We look for the pressure that gives AlN (wurtzite) a volume per atom of 10.022 Å³, within 0.040 Å³. Each run is a PBEsol calculation in VASP. Runs were possible at a fixed set of settings only. These were 0, 5, 10 and 20 GPa.

At 20 GPa, the calculation gives 9.614 Å³. It is known that pressure lowers the volume per atom. With the value too low, the search turns to 5 GPa. The result there is 10.216 Å³. A straight line through the last two runs hits the target at about 9.8 GPa. The nearest available setting is 10 GPa. It gives 9.996 Å³. The target is reached, and the search ends after three runs.